**Going through films with (010) faces to hit a chosen ionisation energy**

Which of these 13 films with (010) faces has an ionisation energy of 5.27 eV, within 0.20 eV? We find out by calculating ionisation energy for one candidate after another with PBE in Quantum ESPRESSO 7.5.

For each candidate, the band gap is already known from earlier calculations, as shown in the table.

```
candidate         crystal structure                    film  band gap (eV)
ZnSiN2(010)                  Pna2_1                  12.6 Å          2.450
Ag2Te(010)                   P2_1/c                   4.5 Å          0.389
Cs2CuAgO2(010)                 C2/m                   8.9 Å          0.855
Ca4AsPI2(010)                  C2/m                   6.5 Å          0.709
Li2AlGaO4(010)                 C2/m                   4.3 Å          1.942
ZnBe3O4(010)                   Amm2                  17.0 Å          2.510
Zn2Cd3Se3S2(010)                 Cm                   6.2 Å          1.685
Au2S3(010)                     Fdd2                  10.8 Å          0.296
Al2InP2N(010)                     –  12 Å, N at the surface          0.527
Pb3TeSeS(010)                  Imm2                  12.6 Å          1.126
Ba2Sn(010)                     Pnma                  11.4 Å          0.206
TaVO5(010)                   P2_1/m                   7.5 Å          1.678
CdSn2Te2Se(010)              P2_1/m                   6.6 Å          0.481
```

Here's a helpful pattern: among films with (010) faces, the band gap and the ionisation energy tend to rise together. A larger band gap mostly means a higher ionisation energy.

1. The first candidate is Al2InP2N(010), which gives 4.80 eV.
2. This is too low. A crystal with a larger band gap is next. This is Cs2CuAgO2(010), with a band gap of 0.855 eV. It gives 2.63 eV.
3. So Cs2CuAgO2(010) took us further from the target, even though band gap said otherwise. Band gap is only a rough guide, and the search continues. Since the result is below the target, we pick ZnSiN2(010) with its larger band gap of 2.450 eV. That gives 6.04 eV.
4. From a straight line through the last two results, the target sits at about 2.090 eV in band gap. Nearest of the remaining candidates is Li2AlGaO4(010) (1.942 eV), which gives 5.34 eV.

That's within the tolerance of the target, so we have found our crystal.